### Dependence of the band gap of InAlN2 (R3m) on strain along [0001] under uniaxial stress

This section determines the strain along [0001] under uniaxial stress at which the band gap of InAlN2 (R3m) equals 0.36 eV to within 0.01 eV, using PBEsol calculations in ABINIT 10.8.3. Prior to these calculations, all structures were relaxed with PBE. The available runs are restricted to -1.6, -0.8, 0, +0.8 and +1.6 %, and no intermediate settings can be computed.

The search begins at 0 %, where the value is 0.44 eV.

As the result is too high and its dependence on the setting is not yet known, a second run follows at -1.6 %, which yields 0.54 eV.

Linear estimation from the last two results places the target near +1.28 %. The closest setting available is +1.6 %, where the value is 0.32 eV.

The straight line through the two most recent results meets the target at roughly +1.02 %. At +0.8 %, the nearest setting that can be used, the calculation gives 0.38 eV.

Between +0.8 % and +1.6 %, two neighbouring settings, the result passes through the target value of 0.36 eV, yet neither setting gives a result within the tolerance. +0.8 % is the closer of the two, with 0.38 eV. By linear interpolation, the target would be reached at about +1.07 %.

All runs discussed in this section are summarised in the table below, in the order of execution.

| strain (%) | band gap (eV) |
|---|---|
| 0 | 0.44 |
| -1.6 | 0.54 |
| 1.6 | 0.32 |
| 0.8 | 0.38 |